Matching a target estimated Vickers hardness within crystals that contain indium

Find one of 12 crystals that contain indium whose estimated Vickers hardness is 9.91 GPa, within 0.30 GPa. You compute the candidates one after another using PET-OMat-S+D3(BJ) in UPET. The table below lists the formation energy of each candidate, taken from earlier calculations.

```
candidate        structure  formation energy (eV/atom)
AlGaIn2Sb3As          Amm2                     -0.0817
GaIn2SbAs2              Cm                     -0.1311
AlGaInAs3               Cm                     -0.2688
In4SbAsP2             Amm2                     -0.1082
Ga4InSbAs4             R3m                     -0.1960
Al2GaIn2N5              Cm                     -0.7129
InSb           zinc blende                     -0.0305
GaIn5P6               P3m1                     -0.2052
Ga3In2N5               R3m                     -0.3169
Al2GaInSbAsP2           Cm                     -0.2347
GaIn2As2P            I-4m2                     -0.2013
Ga3InAs4             P-4m2                     -0.2452
```

For crystals that contain indium, previous calculations show that formation energy and estimated Vickers hardness mostly move in opposite directions. A higher formation energy thus points to a lower estimated Vickers hardness, and we choose accordingly.

GaIn2As2P comes first, with an estimated Vickers hardness of 4.31 GPa. Too low, so you choose AlGaInAs3, whose formation energy is lower at -0.2688 eV/atom. The calculation gives 4.87 GPa. The value is too low. Next is Ga3In2N5, whose formation energy of -0.3169 eV/atom is lower, and the result is 11.92 GPa. After three runs, the search stops. The results and the search rule put the formation energy of the wanted crystal between -0.3169 eV/atom and -0.2688 eV/atom. No untried candidate falls in this window, so the search returns no crystal. Of all results, Ga3In2N5 comes closest, with 11.92 GPa.